**Mn2Co2N (P4/mmm): strain normal to the plane as controlled by biaxial strain in the (110) plane**

The aim is to find the biaxial strain in the (110) plane at which Mn2Co2N (P4/mmm) has a strain normal to the plane of 0.97 % (tolerance 0.20 %). Calculations were run with PET-OMat-S in UPET 0.3.1. The available settings are limited to -2, -1, +1 and +2 %.

The search begins at +1 %, which yields -0.89 %. The value so far is too low. Since a crystal that is stretched in a plane usually gets thinner across it, the next run used -2 %, which gave 1.82 %. From a linear estimate the target should lie at roughly -1.1 %. The run is made at -1 %, the closest available setting, and returns 0.89 %. This is within the tolerance of the target, so the search ends here.